Identifying a crystal with the target mean nearest-neighbour distance among crystals of two elements

Which of 12 crystals of two elements has a mean nearest-neighbour distance of 2.4599 Å within 0.0300 Å? The mean nearest-neighbour distance is calculated with LDA in CP2K, one candidate at a time. Each candidate's mean atomic mass, already known, is listed in the table.

```
candidate,structure,mean atomic mass (u)
Si3Sn,Fmm2,51
SiO2,P6_422,20
NiSn,CsCl type,89
Si3C,Cm,24
K2S,antifluorite,37
InSe,Pnma,97
SnO2,I4_1/amd,50
MoC,P6_3/mmc,54
BiS2,C2/m,91
GeC,wurtzite,42
Sb2O3,P4_2/mcm,58
SnC,zinc blende,65
```

The choice uses the trend found earlier for crystals of two elements: a higher mean atomic mass mostly comes with a larger mean nearest-neighbour distance.

The first candidate, SnO2, gives 2.0370 Å. Since the result is too low, we turn to a higher mean atomic mass and take SnC (65 u). It gives 2.1469 Å. Too low. The next candidate has a higher mean atomic mass: BiS2, at 91 u, gives 2.4468 Å. It is thus the crystal sought, identified after three runs.